Among 10 films with (010) faces, the aim is an electron affinity of 3.75 eV within 0.06 eV. Candidates are calculated one after another with PBE+D3(BJ) in GPAW 26.7.0. With PBEsol, the crystal structures had been relaxed prior to the calculations reported here. Earlier calculations give the following values of band gap for the candidates.

```
candidate	crystal structure	film	band gap (eV)
BiSb3Te5Se(010)	Cm	8.5 Å	0.78
Li3AlGa2O6(010)	C2/m	8.6 Å	2.70
AlGaInP3(010)	Imm2	5.9 Å	0.40
MgGeAs2(010)	Pna2_1	8.4 Å	1.12
Al4AsP3(010)	Cm	3.9 Å	2.15
AlIn4Sb3As2(010)	Cm	8.9 Å	0.96
Si2GeN4(010)	P2_1/m	7.4 Å	1.09
Ge2N2O(010)	Cmc2_1	11.6 Å	1.94
Sb4Te5Se(010)	Cm	4.2 Å	1.26
AlGa2N3(010)	Imm2	14.2 Å	2.18
```

Earlier results for films with (010) faces show that those with a larger band gap mostly have a smaller electron affinity. This guides the choice of candidates.

Starting with Ge2N2O(010), the calculation gives 4.68 eV. The next candidate, Li3AlGa2O6(010), has a larger band gap (2.70 eV), as the last result was too high. It gives 3.03 eV. A straight line through the last two results puts the target at a band gap of about 2.37 eV. Of the candidates left, AlGa2N3(010) comes nearest (2.18 eV), and it gives 3.68 eV. Linear estimate from the last two results: a band gap of about 2.12 eV. Nearest among those left is Al4AsP3(010) with 2.15 eV. Its result is 3.77 eV. Since the result falls within the tolerance of the target, this crystal is the answer and the search ends.